At which biaxial strain in the (001) plane does the density of ScN (rock salt) come to 4.190 g/cm³, within 0.005 g/cm³? Calculations with MACE-MPA-0, carried out in MACE 0.3.16, are used to answer this. The settings for which runs can be made are limited to -0.5, 0, +0.5 and +1 %. Values between or beyond these cannot be calculated.

A first run is made at 0 %. It gives 4.251 g/cm³. With the value too high, the choice of the next setting follows from physics: stretching a crystal usually lowers its density. The run at +1 % gives 4.188 g/cm³. This lies within the tolerance of the target value, and no further runs are needed. By interpolation between the runs, a value of exactly 4.190 g/cm³ corresponds to about +0.968 %.